At which biaxial strain in the (0001) plane does the volume per atom of ZnSiN2 (P3m1) reach 10.625 Å³, within 0.020 Å³? PBEsol calculations in GPAW answer this. Calculations are available only at -0.75, 0, +0.75 and +1.5 %.

The first run, at 0 %, gives 10.460 Å³. The last result is too low. As stretching a crystal usually gives it more volume, the next candidate is +1.5 %, whose run gives 10.703 Å³.

A straight line through the last two runs reaches the target at about +1.02 %. The nearest available setting, +0.75 %, gives 10.581 Å³. The target of 10.625 Å³ lies between the results for +0.75 % and +1.5 %, which are neighbouring settings, but neither result is within the tolerance. The closest is +0.75 %, with 10.581 Å³. A straight line between the two results reaches the target at about +1.02 %.